Calculations with PBE in VASP 6.6.1 are carried out at several values of the biaxial strain in the (001) plane until the density of Fe14CoNi (Cmmm) lies within 0.01 g/cm³ of 8.23 g/cm³. Calculations are available at the following settings only: -1.5, -1, -0.5 and 0 %.

The search begins at -0.5 %, which gives 8.14 g/cm³.

It is known that stretching a crystal usually lowers its density. With the current value too low, the appropriate next setting is therefore -1 %, giving 8.20 g/cm³.

Further along in the same direction, at -1.5 %, the result is 8.25 g/cm³.

No available setting meets the target. Settings -1.5 % and -1 % are adjacent and bracket 8.23 g/cm³, yet both miss it by more than the tolerance. The nearer result, 8.25 g/cm³, comes from -1.5 %, and a straight line between the two results crosses the target at roughly -1.30 %.